Search among 10 crystals of space group P-4m2 that contain sulfur for a longitudinal speed of sound of 4.866 km/s within 0.070 km/s, calculating one candidate at a time with PET-OMAD-S in UPET 0.3.1. Mean atomic mass, already known, for each candidate:

```
candidate  mean atomic mass (u)
Zn4Se3S                   66.31
BeHgS2                    68.43
ZnCd3S4                   66.36
ZnCuS2                    48.26
Cd3HgS4                   83.26
CuInS2                    60.62
Hf2SiGeS2                 86.97
Hg2SeS                   128.05
CdHgS2                    94.28
ZnBeS2                    34.63
```

Earlier results for crystals of space group P-4m2 that contain sulfur show that those with a higher mean atomic mass mostly have a lower longitudinal speed of sound. This guides the choice.

ZnCd3S4 first: 4.368 km/s. The result is too low, so ZnCuS2 follows, its mean atomic mass lower at 48.26 u. Result 4.848 km/s. That meets the target. The search ends with this crystal after two runs.